For 14 crystals of three elements I look for a transverse speed of sound of 3.061 km/s, allowing 0.090 km/s. The transverse speed of sound is calculated in MACE with MACE-MPA-0, one candidate after another.

The following table collects the volumes per atom of the candidates, taken from earlier calculations.

| candidate | volume per atom (Å³) |
|---|---|
| AlCoGe (Imma) | 14.85 |
| Zr3Mo2Si3 (P6_3/mcm) | 17.02 |
| Fe4Co3Pt (Cmmm) | 12.34 |
| Sc2GaN3 (P-6m2) | 12.78 |
| Fe3Ni8Ru (C2/m) | 11.49 |
| PtRhPb4 (Cmme) | 23.67 |
| Gd3GaO6 (R3) | 13.92 |
| Cd3SeS2 (P-3m1) | 21.79 |
| TiOsSb (P31m) | 18.24 |
| Zr5NbN6 (P-3m1) | 12.02 |
| WMoN2 (P3m1) | 11.84 |
| In6SbAs5 (P3m1) | 30.78 |
| AlCo2Ag (P-6m2) | 13.38 |
| FeCoB2 (Imma) | 7.76 |

In earlier results for crystals of three elements, crystals with a larger volume per atom mostly had a lower transverse speed of sound. I rely on this when picking the next candidate. A first calculation, for Sc2GaN3, gives a transverse speed of sound of 3.980 km/s. That is too high, so I turn to a crystal with a larger volume per atom: TiOsSb, whose volume per atom is 18.24 Å³. It gives 1.861 km/s. The linear estimate through the last two points is a volume per atom of 15.15 Å³. The nearest candidate still open is AlCoGe, with 14.85 Å³. The result is 2.516 km/s. That is too low, so I turn to a crystal with a smaller volume per atom: AlCo2Ag, whose volume per atom is 13.38 Å³. It gives 2.547 km/s. The search ends without a match. From the results so far and the rule that guided the search, the wanted crystal should have a volume per atom between 12.78 Å³ and 13.38 Å³, but none of the untried candidates falls in that range. The closest result was that of AlCo2Ag, at 2.547 km/s.